Which of 8 crystals that contain cadmium has a minimum direct gap of 7.730 eV, within 0.300 eV? We calculate the minimum direct gap for one candidate at a time with G0W0@r2SCAN in VASP. A relaxation with HSE06 precedes these calculations and supplies the crystal structures.

We already know the mean atomic mass of each candidate. The values follow.

```
candidate	mean atomic mass (u)
RbCdF3 (cubic perovskite)	51.0
Sr3CdO4 (Pm-3m)	54.9
CsCdF3 (cubic perovskite)	60.5
NaCdF3 (cubic perovskite)	38.5
Cd4SiSnO8 (P2/m)	51.7
KCdF3 (cubic perovskite)	41.7
CdPb5S6 (C2/m)	111.7
Ga4CdSb4Se (R3m)	95.7
```

Among crystals that contain cadmium, a higher mean atomic mass mostly goes with a smaller minimum direct gap, according to earlier results. The search uses this to choose among the candidates.

We start with Sr3CdO4, which gives 2.186 eV.

Too low, so we turn to NaCdF3, whose mean atomic mass of 38.5 u is lower. It gives 7.959 eV.

The search therefore ends with this crystal as the one sought.